Using SevenNet-0 in SevenNet, I look for the pressure at which the lattice parameter c of Sr2NbBiO6 (Pmm2) equals 4.57 Å, within 0.04 Å. For this exercise, runs are possible at 0, 4, 8 and 12 GPa only.

I start at 0 GPa and get 5.44 Å. The value so far is too high. Since pressure usually shortens the lattice parameters, I know which side to search on, and I try 4 GPa next. It gives 5.15 Å. I fit a straight line to the last two runs and read off about 12.0 GPa. The run at 12 GPa, the nearest available setting, gives 4.57 Å. This meets the target of 4.57 Å within the tolerance, and the search stops.

I summarize the runs described so far in this table, keeping the order in which they were done.

| pressure (GPa) | c (Å) |
|---|---|
| 0 | 5.44 |
| 4 | 5.15 |
| 12 | 4.57 |